I look for the pressure that gives Zn2CdHg3O6 (P3m1) a lattice parameter c of 18.216 Å, within 0.009 Å. Method: r2SCAN, run in VASP 6.6.1. Runs are possible at 0, 3, 6, 9 and 12 GPa only.

I start at 9 GPa. It gives 18.191 Å. That is below the target. I cannot yet tell the direction, so I run 12 GPa as well. Result: 18.235 Å. No setting meets the tolerance. The target lies between the results of 9 GPa and 12 GPa, but neither is close enough. The closer one is 12 GPa, with 18.235 Å. A straight line between the two results reaches 18.216 Å at about 10.7 GPa.